### Screening crystals of space group P3m1 by maximum zone-centre phonon frequency without LO shift

The aim is to find, among 9 crystals of space group P3m1, one with a maximum zone-centre phonon frequency without LO shift of 225.5 cm⁻¹ to within 20.0 cm⁻¹. Each candidate was calculated in turn with MACE-MPA-0 in MACE.

Previous calculations provide the volume per atom for every candidate, listed below.

| candidate | volume per atom (Å³) |
|---|---|
| Al3NiPt4 | 14.60 |
| Ta3Nb5N8 | 10.91 |
| TiNbW3N5 | 10.01 |
| Ti2TaSiC2 | 12.27 |
| MgHgTe2 | 35.81 |
| La2YAlO6 | 14.20 |
| CoNiRuGe6 | 16.07 |
| Y2ScAl3N6 | 13.83 |
| AuPdSnBi | 23.48 |

The choice is guided by earlier results for crystals of space group P3m1: in these, a larger volume per atom usually comes with a lower maximum zone-centre phonon frequency without LO shift.

We began with Al3NiPt4, which gives 369.9 cm⁻¹.

The result is above the target, so we moved to AuPdSnBi, whose volume per atom is larger at 23.48 Å³. It gives 158.4 cm⁻¹.

Below the target, hence a smaller volume per atom: CoNiRuGe6, with 16.07 Å³, gives 221.6 cm⁻¹.

This is the crystal sought, so the search ends here.